Here the target is a uniaxial stress of -0.131 GPa for Li (hcp), within 0.030 GPa, and the quantity we vary is the strain along [11-20] under uniaxial stress. Calculations are done with MEAM in LAMMPS 22 Jul 2025. Keep in mind that calculations are available only at -2, -1, +1 and +2 %, so the answer has to be one of these settings.

The calculation at +2 % comes out at 0.222 GPa. So far the result is too high. Recall that more stretching needs more tensile stress. Following that, we try +1 % next and obtain 0.123 GPa. Fitting a straight line to the last two results suggests -1.6 %. Rounding to the nearest available setting, we run -2 % and get -0.317 GPa. A linear estimate from the last two points puts the target near -0.7 %. We take the closest setting, -1 %, and obtain -0.146 GPa. This meets the target of -0.131 GPa within the tolerance, so no further runs are needed.